Target: a longitudinal speed of sound of 5.10 km/s, within 0.10 km/s. Candidates: 8 crystals that contain titanium. Method: PET-MAD-S 1.6 in UPET 0.3.1, one candidate per run. Previous calculations provide the following volume per atom for the candidates.

| candidate | volume per atom (Å³) |
|---|---|
| TiMoCN (R3m) | 10.017 |
| Ti3MoN2 (Imm2) | 12.284 |
| Ti2TaNbN4 (Cmmm) | 10.155 |
| TiVC2 (P-4m2) | 12.280 |
| HfTi2C3 (I4/mmm) | 11.040 |
| TiCu4GeS6 (Cm) | 18.395 |
| TiMo3N4 (P2/m) | 9.955 |
| TiRe3Te4S4 (R3m) | 21.867 |

Earlier results for crystals that contain titanium show that those with a larger volume per atom mostly have a lower longitudinal speed of sound. This guides the choice of candidates. The first candidate is TiMoCN. Its longitudinal speed of sound comes out as 7.98 km/s. Too high. A crystal with a larger volume per atom is chosen, TiCu4GeS6 (18.395 Å³), and gives 5.11 km/s. The search ends with this crystal.